Dependence of the lattice parameter c of CO2 (Pnma) on pressure

This search addresses the pressure at which CO2 (Pnma) attains a lattice parameter c of 3.66 Å (tolerance 0.01 Å), using VASP at the HSE06+D3 level. No settings other than 0, 1, 2 and 3 GPa were available for the calculations.

The first run, at 2 GPa, gives 3.57 Å.

The current value was too low. Given that pressure usually shortens the lattice parameters, a run at 1 GPa was carried out, and 3.66 Å was found. The target of 3.66 Å is thus met at 1 GPa, with 3.66 Å, after two runs.